Our goal here is a mean nearest-neighbour distance of 3.0239 Å for CdI2 (single layer), within 0.0010 Å. We vary the biaxial strain in its plane and calculate each setting with PBE+D3 in GPAW. The settings we can actually compute are -0.8, 0, +0.8 and +1.6 %, and that is the full list.

We begin with −0.8 %, which gives 3.0080 Å. Right now we are too low. Here the physics helps: stretching a crystal usually moves its atoms apart. That points us to 0 %, which gives 3.0158 Å. The linear estimate from the last two runs puts the target at about +0.83 %. So we go to +0.8 %, the nearest setting we have, which gives 3.0239 Å. This one lands close enough to 3.0239 Å, inside the tolerance, and the search ends.